# Finding the biaxial strain in the (001) plane that gives AgIO4 (I-42m) a chosen mean nearest-neighbour distance

For AgIO4 (I-42m), the task is to find the biaxial strain in the (001) plane at which the mean nearest-neighbour distance equals 1.9205 Å to within 0.0005 Å. The runs below are PBE+D3(BJ) calculations done in Quantum ESPRESSO 7.5. Keep in mind that the settings are fixed in advance. Only -1, -0.5, 0, +0.5 and +1 % can be used.

At 0 %, the first run gives a value of 1.9153 Å. At this point the value is too low. It is known that stretching a crystal usually moves its atoms apart, so the search moves to +1 %. The result there is 1.9206 Å. This is within the tolerance. The search ends at +1 %, with a value of 1.9206 Å.